### Picking a candidate from crystals that contain chlorine by bulk modulus

Among 13 crystals that contain chlorine, we want one whose bulk modulus is 37 GPa, within 4 GPa. The bulk modulus is calculated for each candidate in turn, with PET-OMat-S in UPET. Here is the formation energy of each candidate, taken from earlier calculations:

```
candidate	structure	formation energy (eV/atom)
CsSnIBrCl	Pmmm	-1.347
KLaCl4	R-3m	-2.454
CsCuCl3	cubic perovskite	-1.261
Mg2PCl	P-6m2	-1.004
Na5I2Cl3	C2/m	-1.692
NaLiCl2	P4/mmm	-1.922
NiAgAsCl	R3m	-0.216
Zr2NCl	P-6m2	-1.193
Li6MnCl8	Fm-3m	-1.832
Cs3RbCl4	Cmmm	-2.060
NaHgCl2	P4/mmm	-1.146
V4HCl	P-1	0.031
BaNa2NCl	P4/mmm	-0.781
```

Within crystals that contain chlorine, the bulk modulus is mostly higher when the formation energy is higher, based on earlier results. We lean on that here.

For the first candidate, KLaCl4, the bulk modulus is 22 GPa. We fell short, so the next pick has a higher formation energy. That is Cs3RbCl4, with -2.060 eV/atom, giving 15 GPa. Cs3RbCl4 moved us further from the target, contrary to the rule of thumb. So formation energy alone does not decide it, and we continue. We fell short, so the next pick has a higher formation energy. That is Na5I2Cl3, with -1.692 eV/atom, giving 18 GPa. Below target, so on to CsCuCl3, where the formation energy is higher (-1.261 eV/atom). It gives 36 GPa. The search ends here after four runs: CsCuCl3 gives 36 GPa, within tolerance of the target of 37 GPa.